For BaZr2SnO6 (Pmm2), the biaxial strain in the (001) plane that brings the strain normal to the plane to 0.6 % within 0.1 % was sought through calculations with PBEsol in the unnamed code. The settings available for the runs are limited to -1, -0.5, +0.5 and +1 %.

Initially, a value of -0.9 % was obtained at +1 %. The result up to this point was too low. This, together with the fact that a crystal that is stretched in a plane usually gets thinner across it, led to -0.5 % being calculated next, and 0.5 % was obtained. This result is within the tolerance, so the search was concluded.